## The shear strain between [110] and [001] at which GaAs (zinc blende) reaches a desired maximum zone-centre phonon frequency without LO shift

To find where the maximum zone-centre phonon frequency without LO shift of GaAs (zinc blende) comes to 258 cm⁻¹, within 1 cm⁻¹, we vary the shear strain between [110] and [001] and calculate each setting with PBE in VASP 6.6.1. Only the settings 0, +2.25, +4.5 and +6.75 % are available for calculation.

We start at 0 % and obtain 252 cm⁻¹. The search starts at an extreme setting, and the value there is too low. That leaves only one direction to go. Setting +2.25 % comes next and yields 255 cm⁻¹.

A straight line through the last two runs reaches the target at about +4.5 %. The nearest available setting is +4.5 %, and it gives 258 cm⁻¹. This result lies close enough to the target of 258 cm⁻¹, and the search ends after three runs.

For reference, the table gathers all of these runs in the order they happened.

| strain (%) | max. phonon at Γ, no LO shift (cm⁻¹) |
|---|---|
| 0 | 252 |
| 2.25 | 255 |
| 4.5 | 258 |